Which of 12 crystals of three elements has a density of 5.5 g/cm³, within 0.2 g/cm³? We calculate density for one candidate at a time, at the MACE-MPA-0+D3(BJ) level with MACE 0.3.16. Known values of mean atomic mass for all candidates are given in the following table.

| candidate | structure | mean atomic mass (u) |
|---|---|---|
| As4Te3S3 | R3m | 77.87 |
| GaCuS2 | R-3m | 49.35 |
| CaAgP | P-62m | 59.64 |
| LuVO4 | I4_1/a | 48.32 |
| HgCdSe2 | P3m1 | 117.74 |
| CsAuBr3 | I4/mmm | 113.92 |
| CSO | R3m | 20.02 |
| CsLi2Cl3 | Cmcm | 42.19 |
| Mo2TeS3 | P-6m2 | 69.28 |
| AlGa2As3 | I-4m2 | 65.20 |
| GaAl3As4 | Pm | 56.29 |
| Rb2PtCl4 | P4/mmm | 72.55 |

Earlier results for crystals of three elements indicate that those with a higher mean atomic mass mostly have a higher density, which is used to guide the search. Starting with CSO yields 1.4 g/cm³. Since the value is too low, As4Te3S3 is tried next, having a higher mean atomic mass of 77.87 u. It yields 5.2 g/cm³. A higher mean atomic mass is needed, and CsAuBr3 (113.92 u) is calculated next, returning 5.4 g/cm³. The result matches the target of 5.5 g/cm³, so this crystal is the one sought.